Target: a shear modulus of 15 GPa, within 1 GPa. The candidates are 13 crystals of space group C2/m that contain tellurium. Their shear modulus is calculated one by one with PBEsol in the unnamed plane-wave code. For each candidate, the formation energy is known from previous calculations. The table collects these values.

```
candidate,formation energy (eV/atom)
Pb7Te2S5,-0.4814
Ca2Mg4TeS5,-1.5801
Sn6Te5Se,-0.3114
In2BiSbTe4,-0.2019
Mg6TeSe5,-1.1750
K2BiSbTe4,-0.5544
GeSn2Te4,-0.1520
Bi8TeSe3O8,-1.0007
SnPb3Te4,-0.3522
Tl2BiSbTe4,-0.2361
Mg6Te5Se,-0.8893
Sn5PbTe6,-0.3032
Ca2Mg4Te3S3,-1.3209
```

Among crystals of space group C2/m that contain tellurium, a higher formation energy mostly goes with a lower shear modulus. Earlier results show this. The choice of candidate follows from it. First candidate: Ca2Mg4TeS5. The calculation gives 42 GPa. The result is too high. Next comes GeSn2Te4, with a higher formation energy of −0.1520 eV/atom. Its value is 14 GPa. This is the crystal sought. The search is complete.